# Progress on adjusting share of Hg replaced by Cd to bring the band gap of HgTe (wurtzite) to a target value

At which share of Hg replaced by Cd does HgTe (wurtzite) reach a band gap of 2.255 eV, within 0.060 eV? We settle this with MVS calculations done in VASP. Before these calculations, the structures had already been relaxed with r2SCAN. We can run the calculation at 0, 16.7, 66.7, 83.3 and 100 %, but not at settings between these values.

A first run at 83.3 % yields 2.073 eV.

The value is below the target. With only one point we cannot yet see the direction, so the next run was at 16.7 %, giving 1.200 eV.

Taking a straight line through the last two runs, we expect the target near 97 %. The run at 100 %, the nearest setting available, gives 2.360 eV.

The search ends without a match. The target, 2.255 eV, falls between the results for the neighbouring settings 83.3 % and 100 %, and both lie outside the tolerance. We report 100 %, with 2.360 eV, as the closest. A linear interpolation suggests the target would be reached at about 94 %.